### Which shear strain between [001] and [110] gives LaPt2Si2 (P4/nmm) the wanted mean nearest-neighbour distance

I search for the shear strain between [001] and [110] at which the mean nearest-neighbour distance of LaPt2Si2 (P4/nmm) comes to 2.617 Å, accepting a deviation of 0.001 Å. Each run is a PBE calculation in VASP. Runs are only possible at 0, +1.2, +2.4 and +3.6 %.

A first run at +2.4 % yields 2.621 Å.
Since the result is too high and a single run shows no direction, I add a run at +1.2 %. It yields 2.626 Å.
A straight line through the last two runs reaches the target at about +3.4 %. The nearest available setting is +3.6 %, which gives 2.617 Å.
That is close enough to the target of 2.617 Å, and I stop.